Finding the pressure that gives MoSe2 (P6_3/mmc) a wanted volume per atom

The task is to find the pressure at which the volume per atom of MoSe2 (P6_3/mmc) reaches 20.0 Å³, within 0.1 Å³. We answer it with r2SCAN+D3(BJ) calculations in VASP 6.6.1. Here the available settings are 0, 1, 2 and 3 GPa, and results exist for no others.

A first calculation at 0 GPa yields 20.5 Å³. As the value we have is too high, we use the fact that pressure lowers the volume per atom to decide where to go next. This points to 1 GPa, for which the calculation gives 20.0 Å³. This is within the tolerance, so the search ends here after two runs.